Among 11 crystals of space group R3, the aim was to find one with a maximum zone-centre phonon frequency without LO shift of 370.57 cm⁻¹, within 10.00 cm⁻¹. Each candidate was calculated separately with PBEsol in the unnamed code. Before the search, the mean nearest-neighbour distance of each candidate was collected from earlier calculations:

\begin{tabular}{lr}
\hline
candidate & mean nearest-neighbour distance (Å) \\
\hline
InNi2BiO6 & 1.9937 \\
AlGa2InS6 & 2.4003 \\
AlGa2InSe6 & 2.5395 \\
Ga5InN6 & 1.9614 \\
Ni4Si3Ge & 2.3595 \\
LuAlIn2O6 & 2.0016 \\
Mg6Se5S & 2.5199 \\
AlGa2InO6 & 1.9362 \\
Co4Si3Ge & 2.3121 \\
Ni3TeO6 & 1.9812 \\
LiTa2AgO6 & 1.9924 \\
\hline
\end{tabular}

Earlier results for crystals of space group R3 showed that those with a larger mean nearest-neighbour distance mostly had a lower maximum zone-centre phonon frequency without LO shift, and this was used to guide the choice of candidates.

The first candidate was Mg6Se5S, with a calculated maximum zone-centre phonon frequency without LO shift of 317.04 cm⁻¹. This was too low, so a crystal with a smaller mean nearest-neighbour distance was chosen next: AlGa2InS6, whose mean nearest-neighbour distance was 2.4003 Å. It gave 372.87 cm⁻¹. This was the crystal that was being looked for, so the search ended.